## Searching hafnium-doped crystals that contain sulfur for a target change in volume per atom

Among 9 hafnium-doped crystals that contain sulfur, we look for a change in volume per atom of 1.81 %, within 0.20 %. One candidate at a time, PBEsol calculations in the unnamed code give the change in volume per atom. We start from the distance to the site's neighbours of each candidate, which earlier calculations provide. These values appear in the table below.

```
candidate,crystal structure,defect,mean distance to neighbours (Å)
CuSbS2,Pnma,"Hf-doped, cell of 32 atoms",2.498
YS2,C2/m,"Hf-doped, cell of 24 atoms",2.624
Cu2ZnSnS4,I-4,"Hf-doped, cell of 40 atoms",2.401
CdS,zinc blende,"Hf-doped, cell of 32 atoms",2.422
ZnS,P6_3mc,"Hf-doped, cell of 32 atoms",2.441
CuInS2,I-42d,"Hf-doped, cell of 32 atoms",2.419
Ti3SeS2,Cm,"Hf-doped, cell of 36 atoms",2.545
CsLaS2,R-3m,"Hf-doped, cell of 28 atoms",2.598
TiS2,Fd-3m,"Hf-doped, cell of 48 atoms",2.503
```

Among hafnium-doped crystals that contain sulfur, a larger distance to the site's neighbours mostly goes with a smaller change in volume per atom, according to earlier results. This guides which candidate we try. The first candidate is Hf-doped YS2, and its change in volume per atom comes out as -2.46 %. Since the value is too low, we try Hf-doped ZnS, which has a smaller distance to the site's neighbours (2.441 Å). It gives 1.93 %. This crystal meets the target of 1.81 %, so the search ends after two runs.